# Screening crystals that contain iodine for a chosen formation energy

The problem is to find which of 13 crystals that contain iodine has a formation energy of -1.0628 eV/atom, within 0.0400 eV/atom. The formation energy is calculated with PBE in Quantum ESPRESSO, for one candidate at a time. We begin from the values of mean nearest-neighbour distance found in earlier calculations, which are given for each candidate in the table.

```
candidate   structure  mean nearest-neighbour distance (Å)
K2TlAuI6       P4/mmm                                3.135
Cs6IBrO2       P4/mmm                                3.186
Pd8PI             P-4                                2.412
ScCu2IN2        I-4m2                                2.185
Cs2NaPb3I9      P-3m1                                3.399
NaLuBiI        P4/mmm                                3.108
CsKINO8         I-4m2                                1.818
Cs2Rb2PI         R-3m                                3.556
Cs2RhI3Cl3        R3m                                2.800
Cs2BaPbI6      P4/mmm                                3.498
Cs2TlPb3I9      P-3m1                                3.398
Cs2SnPbI6      P4/mmm                                3.422
CsGeI3         P4/mbm                                3.221
```

For crystals that contain iodine, earlier results indicate that the formation energy is mostly lower where the mean nearest-neighbour distance is larger. The choice of candidate is guided accordingly.

We begin with Cs6IBrO2, for which the calculation gives -1.2810 eV/atom.

This is too low, so a crystal with a smaller mean nearest-neighbour distance is taken next: Cs2RhI3Cl3, with a mean nearest-neighbour distance of 2.800 Å. It gives -1.0782 eV/atom.

This meets the requirement, and the search is complete after two runs.